The task was to determine the biaxial strain in the plane normal to [001] that brings the pressure of BeS (zinc blende) to -2.9 GPa within 0.3 GPa. I used LDA in the unnamed plane-wave code for this. Only the settings -3, -2, -1 and +2.5 % can be run, and no values in between.

A first run at -2 % gave a value of 2.6 GPa.

With the result too high, I relied on the fact that stretching a crystal lowers the pressure in it. That points towards +2.5 %, which gave -2.8 GPa.

As this is within the tolerance, no further runs were needed. The search took two runs in total.